Among 12 point defects in crystals that contain aluminium, we seek one whose substitution energy is -0.6 eV, within 0.1 eV. Calculations with PBEsol in VASP check the candidates one at a time. Earlier calculations supply one number per candidate: its change in volume per atom. The table gives these numbers.

| candidate | crystal structure | defect | change in volume (%) |
|---|---|---|---|
| Hf4Al3 | P6/mmm | Cd-doped, cell of 28 atoms | 0.55 |
| Al2CuPt | P4mm | Au-doped, cell of 32 atoms | 0.55 |
| AlB5N6 | R3 | O-doped, cell of 48 atoms | 0.55 |
| AlB2Sb2As | P3m1 | P-doped, cell of 24 atoms | -1.04 |
| Sc2AlSi2 | P4/mbm | Tl-doped, cell of 30 atoms | 1.46 |
| Al3Ag | Cmmm | Ga-doped, cell of 32 atoms | 0.07 |
| AlGaAg2O4 | P-3m1 | Ge-doped, cell of 32 atoms | 0.97 |
| Zr6AlSn | Pm-3 | Ge-doped, cell of 32 atoms | -0.46 |
| Zr3TaAl2C2 | P3m1 | B-doped, cell of 32 atoms | 0.91 |
| Al4NiCu | P3m1 | Si-doped, cell of 24 atoms | -0.84 |
| VAlC2 | P3m1 | W-doped, +2% biaxial strain in the (0001) plane, cell of 32 atoms | 0.76 |
| TiNbAl2Ru4 | P4/mmm | Ga-doped, cell of 32 atoms | 0.05 |

For point defects in crystals that contain aluminium, earlier results point one way. When the change in volume per atom is larger, the substitution energy is mostly higher too. That helps decide which candidate to try. For O-doped AlB5N6, the first candidate, the substitution energy is 1.3 eV. That is too high. So the next crystal should have a smaller change in volume per atom. We pick P-doped AlB2Sb2As, with -1.04 %. It gives -0.6 eV. That is close enough to -0.6 eV. The search among the crystals ends here.